Dependence of the transverse strain of HfTaSnTe6 (P3m1) on the strain along [1-100] under uniaxial stress

The question here is which strain along [1-100] under uniaxial stress gives HfTaSnTe6 (P3m1) a transverse strain of -0.396 %, within 0.080 %. It is answered by a series of rev-vdW-DF2 calculations in VASP. Calculations are available only at the settings -3, -1.5, +1.5 and +3 %.

The search begins at -1.5 %, where the result is 0.366 %. At this stage the value was too high. It is known that a crystal that is stretched in one direction usually shrinks across it. The search therefore turned to +3 %, and the result was -0.818 %. A straight line through the last two runs reaches the target at about +1.4 %. The nearest available setting is +1.5 %, which gives -0.395 %. Since this value is within the tolerance of the target value, no further runs are needed.